### Finding a set band gap among crystals of three elements

Among 10 crystals of three elements, which one has a band gap of 3.45 eV, within 0.10 eV? PW91 calculations in SIESTA 5.4.2 are run for one candidate at a time. The table lists the mean atomic mass of all candidates, known beforehand.

| candidate | mean atomic mass (u) |
|---|---|
| AlGaO3 (R-3c) | 28.94 |
| CdSnS2 (P4/mmm) | 73.81 |
| Zn4HgS5 (R3m) | 62.24 |
| SiGeO4 (P-6m2) | 27.45 |
| HfTi3Si4 (Pmn2_1) | 54.30 |
| Li2MgPb (P6_3/mmc) | 61.35 |
| HfSnO4 (P-4m2) | 60.20 |
| Mg4Se3S (R3m) | 45.77 |
| MgZn4S5 (R3m) | 44.61 |
| LiRhO2 (R-3m) | 35.46 |

For crystals of three elements, earlier results indicate that the band gap is mostly smaller where the mean atomic mass is higher. The search uses this to decide which candidate to try.

1. The search starts with HfSnO4. The result is 1.46 eV.
2. Too low, so the search moves to a lower mean atomic mass. LiRhO2 has 35.46 u and gives 1.31 eV.
3. For LiRhO2, the value moved the wrong way. The mean atomic mass is not the only factor. The search goes on. We are below the target. We therefore move to a lower mean atomic mass. The candidate SiGeO4 has 27.45 u and gives 3.44 eV.

This is the one that was looked for, with the target of 3.45 eV met.